### Picking out a crystal with the right formation energy from crystals that contain lead

Among 13 crystals that contain lead, we look for one whose formation energy comes to -1.80 eV/atom, allowing 0.09 eV/atom either way. We calculate the formation energy with PBEsol in VASP, one crystal at a time.

The following table gives one value per candidate: its mean nearest-neighbour distance, as found in earlier calculations.

| candidate | mean nearest-neighbour distance (Å) |
|---|---|
| VGaPb2O6 (P4/mmm) | 2.05 |
| ZnPbS2 (P-6m2) | 2.66 |
| Si2GeSn2Pb (P3m1) | 2.63 |
| ZrSnPb2Se6 (Cm) | 2.60 |
| K4PbI6 (Pbam) | 3.35 |
| ZnSn2PbO6 (R3) | 2.10 |
| CrPb2 (P6_222) | 3.16 |
| Cd5PbSe3S3 (Cm) | 2.57 |
| HgPbO3 (Cmcm) | 2.20 |
| HfSiGePbO8 (Imm2) | 1.87 |
| Zr2SnPbO6 (P4/mmm) | 2.24 |
| Zn4PbSe2S3 (I4mm) | 2.45 |
| Ge5Sn2Pb3 (I-4m2) | 2.69 |

Earlier results for crystals that contain lead show that those with a larger mean nearest-neighbour distance mostly have a higher formation energy as well. We can use this to guide our choice among the candidates.

The first candidate is HfSiGePbO8. Its formation energy comes out as -2.15 eV/atom. Since the value is too low, a crystal with a larger mean nearest-neighbour distance is chosen next. This is VGaPb2O6, with 2.05 Å, and it gives -1.76 eV/atom. This falls within the tolerance, so the search is complete after two runs, and this crystal is our answer.